**Searching crystals of space group C2/m that contain sulfur for a target density**

The aim is to find, among 11 crystals of space group C2/m that contain sulfur, one with a density of 6.682 g/cm³ to within 0.100 g/cm³. I compute the density for one candidate at a time using PBE+D3(BJ) in VASP. I use the known mean atomic mass of the candidates, given below, to guide the search.

<table>
<tr><th>candidate</th><th>mean atomic mass (u)</th></tr>
<tr><td>WTeS</td><td>114</td></tr>
<tr><td>VSnSe2S2</td><td>65</td></tr>
<tr><td>ZrPtS4</td><td>69</td></tr>
<tr><td>HfSeS</td><td>97</td></tr>
<tr><td>Hf3Se2S4</td><td>91</td></tr>
<tr><td>TiSeS</td><td>53</td></tr>
<tr><td>HfMoS4</td><td>67</td></tr>
<tr><td>NbMoS4</td><td>53</td></tr>
<tr><td>GaSbS3</td><td>58</td></tr>
<tr><td>BiSbS3</td><td>85</td></tr>
<tr><td>ZrSeS</td><td>67</td></tr>
</table>

I guide the selection by a trend seen in earlier results for crystals of space group C2/m that contain sulfur: a higher mean atomic mass mostly comes with a higher density. For the first candidate, NbMoS4, the calculation gives 4.897 g/cm³. The result falls short of the target. I therefore choose ZrPtS4, whose mean atomic mass is higher at 69 u, and obtain 5.714 g/cm³. With the result below the target, I move to BiSbS3, whose mean atomic mass of 85 u is higher. The calculation gives 5.897 g/cm³. Since the value is too low, the next candidate should have a higher mean atomic mass. I take HfSeS (97 u), which yields 6.987 g/cm³. A straight line through the last two results puts the target at a mean atomic mass of about 94 u. Of the remaining candidates, Hf3Se2S4 (91 u) comes closest and gives 6.733 g/cm³. I find the target of 6.682 g/cm³ met by Hf3Se2S4, with 6.733 g/cm³, after five runs.